The aim is to find the thickness of a film with (111) faces at which Rb2PdCl6 (Fm-3m) has a minimum direct gap of 1.36 eV within 0.02 eV, using PBEsol calculations in GPAW 26.7.0. Runs are available only at 5.7, 11.4, 17.1 and 22.8 Å.

The search starts at 17.1 Å, where the value is 1.30 eV. Below target. A second point at 22.8 Å is needed to see the direction and gives 1.26 eV. Since the value moved away from the target, 11.4 Å on the other side comes next and yields 1.37 eV. The search is complete after three runs, since this value is within the tolerance.